The aim is to determine the thickness of a film with (010) faces for which GaAlAs2 (Cm) attains an ionisation energy of 5.15 eV, within a tolerance of 0.02 eV. The calculations are carried out in CP2K with PBE+D3(BJ). The calculations start from structures that had already been relaxed at the LDA level. Calculations are available only at the following settings: 4, 6, 7.9 and 9.9 Å.

At 4 Å, the initial calculation yields 5.48 eV. At the extreme setting used first, the value was too high. This leaves only the settings on one side to be tried. The run at 6 Å gives 5.24 eV. The last step moved the value in the right direction but not far enough, so the next run is made further on, at 7.9 Å. It gives 5.22 eV. The change went the right way but fell short of the target. The setting is therefore moved further, to 9.9 Å, where the result is 5.14 eV. The result is within the tolerance, so no further run is needed. In total, four runs were made.